With PBEsol in VASP 6.6.1, the elastic constant C13 of 14 crystals of space group I-42d is calculated in turn to find one within 4 GPa of 163 GPa. For each candidate, the mean nearest-neighbour distance is known from earlier calculations:

```
candidate  mean nearest-neighbour distance (Å)
ZnGeN2                                    1.91
ZnGeAs2                                   2.44
GaAgTe2                                   2.66
LiTlSe2                                   2.56
Al2TeC                                    2.17
NaPN2                                     1.83
MgGeAs2                                   2.48
Mg2ZrO4                                   1.97
Mg2TeSe                                   2.63
AgBO2                                     1.72
Cu2TeS                                    2.29
CuBTe2                                    2.35
GaInN2                                    2.01
CuBS2                                     2.01
```

For crystals of space group I-42d, earlier results link a larger mean nearest-neighbour distance to lower values of elastic constant C13 in most cases, which guides the choice of candidate.

For ZnGeAs2, the first candidate, the elastic constant C13 is 50 GPa.

The value is too low, so AgBO2 is tried next for its smaller mean nearest-neighbour distance of 1.72 Å. It gives 164 GPa.

Being close enough to 163 GPa, this crystal ends the search.